# Selecting from crystals that contain silver by minimum direct gap

We are given 11 crystals that contain silver. We look for one whose minimum direct gap equals 4.563 eV to within 0.090 eV. Each candidate is calculated separately with HSE06 in the unnamed plane-wave code. All crystal structures had been optimized with r2SCAN before the calculations. For all candidates, the mean atomic mass is known in advance. The values are as follows.

| candidate | mean atomic mass (u) |
|---|---|
| TaAgO3 (Fd-3m) | 67 |
| TlAgTe (P-6m2) | 147 |
| BaTiAg2S4 (I222) | 66 |
| CdAg2SiTe4 (I-42m) | 108 |
| AgC2N3 (Cmcm) | 29 |
| AlAgHg2Te4 (I-42m) | 131 |
| TlAgTe (P4/nmm) | 147 |
| AlAgHg2Se4 (I-42m) | 106 |
| AgSnBO4 (I-4) | 43 |
| In2AgAsSe2 (I-4m2) | 95 |
| AlAgS2 (I-42d) | 50 |

Among crystals that contain silver, a higher mean atomic mass mostly goes with a smaller minimum direct gap. This is known from earlier results. It helps us choose the next candidate.

The search begins with TaAgO3, which gives 3.175 eV.

The result falls short of the target. The next candidate should have a lower mean atomic mass. We take AgC2N3, whose mean atomic mass is 29 u, and obtain 4.550 eV.

This is within the tolerance. So this crystal is the one we were looking for.